**The band gap across crystals of three elements: finding a match**

The task is to find, among 8 crystals of three elements, a crystal whose band gap is 5.9 eV to within 0.1 eV. Each candidate is calculated in turn with PBE0-1/3, using VASP. The structures entering these calculations come from an earlier relaxation with HSE06.

To guide the choice, the table below lists the mean atomic mass of each candidate, which is already known.

```
candidate  structure  mean atomic mass (u)
In2Ge2O7        C2/m                    44
Mg5ZnO6        P-6m2                    24
Na5LiSb2      P4/mmm                    46
Na2LiSb      Heusler                    44
NaLi2Sb      Heusler                    40
Mg5CdO6        P-6m2                    27
Mg5HgO6        P-6m2                    35
Sc5GaN6         C2/m                    32
```

For crystals of three elements, earlier results suggest that a higher mean atomic mass mostly goes with a smaller band gap. This trend helps us decide which candidate to try next.

We start with Sc5GaN6, whose band gap comes out as 2.9 eV.

Since we are below the target, the next candidate should have a lower mean atomic mass. We choose Mg5ZnO6, whose mean atomic mass is 24 u, and get 5.9 eV.

The search among the crystals is complete, since this one meets the target of 5.9 eV.